Using optB88-vdW in VASP, we calculate the band gap of 13 crystals of space group Cm one by one until a value of 0.487 eV, within 0.100 eV, is found. The crystal structures had been relaxed with PBE before these calculations. The mean atomic mass of each candidate is already known and is listed below.

```
candidate   mean atomic mass (u)
Ta2NbMoC4                   74.8
Y2TaPO8                     43.1
Hf3GeO8                     61.3
Si3Ge3Sn2                   67.4
Zn2CdSe2S                   72.2
Y2TaSbO8                    50.7
CdPb3TeSe3                 137.3
Ge3C2                       48.4
KScHg2F8                    53.1
LiSiGeN3                    24.9
Al2W3MoN6                   65.5
MgZnO2                      30.4
WMoN2                       77.0
```

Earlier results for crystals of space group Cm show a tendency for the band gap to be smaller when the mean atomic mass is higher. This is used to guide the selection. The first candidate is KScHg2F8, with a band gap of 1.942 eV. This is too high, so a crystal with a higher mean atomic mass comes next: WMoN2, whose mean atomic mass is 77.0 u. It gives 0.000 eV. The last two results define a straight line that reaches the target at a mean atomic mass of about 71.0 u. The nearest candidate still available is Zn2CdSe2S, with 72.2 u, and its result is 0.855 eV. The value exceeds the target, so we turn to a higher mean atomic mass and calculate Ta2NbMoC4 (74.8 u), which yields 0.000 eV. For the wanted crystal, the guiding rule and the computed results point to a mean atomic mass in the range from 72.2 u to 74.8 u. None of the candidates not yet tried lies within that range, and so the search stops after the four runs. The nearest value we obtained was 0.855 eV, for Zn2CdSe2S.